**Worked problem: a target band gap among crystals of space group Imm2 that contain arsenic**

Sought is a crystal among 14 crystals of space group Imm2 that contain arsenic whose band gap lies within 0.050 eV of 1.127 eV. Calculations use HSE06@PBE in GPAW, one candidate after another. All structures come from an earlier relaxation with PBE, a different method. Each candidate's mean atomic mass is listed here:

<table>
<tr><th>candidate</th><th>mean atomic mass (u)</th></tr>
<tr><td>Al5AsP4</td><td>33.37</td></tr>
<tr><td>Al4GaAs5</td><td>55.23</td></tr>
<tr><td>Ga2InAs2P</td><td>72.51</td></tr>
<tr><td>Ga3As2P</td><td>65.00</td></tr>
<tr><td>AlIn2As3</td><td>80.23</td></tr>
<tr><td>Al3Ga2As2P3</td><td>46.32</td></tr>
<tr><td>AlB4As5</td><td>44.48</td></tr>
<tr><td>AlIn2AsP2</td><td>65.58</td></tr>
<tr><td>Al2Ga3AsP4</td><td>46.20</td></tr>
<tr><td>Al3As2P</td><td>43.63</td></tr>
<tr><td>Ga5AsP4</td><td>54.74</td></tr>
<tr><td>In5AsP4</td><td>77.29</td></tr>
<tr><td>CsKBa4As2Br4</td><td>99.23</td></tr>
<tr><td>Al2InSbAs2</td><td>73.40</td></tr>
</table>

Among crystals of space group Imm2 that contain arsenic, a higher mean atomic mass has mostly gone with a smaller band gap in earlier results, so the search uses this as a guide.

Candidate one, In5AsP4, has a band gap of 0.826 eV.

That is too low, so a crystal with a lower mean atomic mass comes next: AlIn2AsP2, with a mean atomic mass of 65.58 u. It gives 1.529 eV.

Drawing a straight line through the last two results gives a mean atomic mass of about 72.28 u for the target. Next, then, is Ga2InAs2P (72.51 u), with 0.910 eV.

Result: no crystal found. From the results so far and the rule that guided the search, the wanted crystal should have a mean atomic mass between 65.58 u and 72.51 u, yet none of the untried candidates falls in that range. The closest result was that of Ga2InAs2P, with 0.910 eV.